A mean nearest-neighbour distance of 1.817 Å, within 0.040 Å, is to be found among 14 crystals that contain tin. Calculations with r2SCAN in the unnamed plane-wave code are carried out for one candidate at a time.

The following table gives the mean atomic mass of the candidates, which is available before any calculation is made.

```
candidate     structure  mean atomic mass (u)
ZnSnO3              R3c                 46.42
Mg2ZnSn2           P2/c                 70.28
Sn3TeSe2           C2/c                106.95
Sn7C              P-43m                105.37
Si14Ge4SnC           P1                 40.72
SiSnPb2O8          Immm                 57.43
Cu2Sn3         P6_3/mmc                 96.64
Sr2HfSnO6          I4/m                 56.84
Si2GeSnO8          P2/m                 31.29
AuPdSn8            C222                125.31
Si3Sn2Pb3            Pm                117.91
Sn3As4           P6_3/m                 93.69
AuSn2Bi2           C222                170.47
Na2La2Sn3O10     I4/mmm                 49.41
```

The selection makes use of the observation, from earlier results for crystals that contain tin, that a higher mean atomic mass is mostly accompanied by a larger mean nearest-neighbour distance.

1. For the first candidate, Sn7C, the calculation gives 2.506 Å.
2. A crystal with a lower mean atomic mass is needed because the last value is too high. The choice falls on Si2GeSnO8 (mean atomic mass 31.29 u), which gives 1.818 Å.

The result lies within the tolerance of the target, so this is the crystal that was looked for, and the search is concluded after two runs.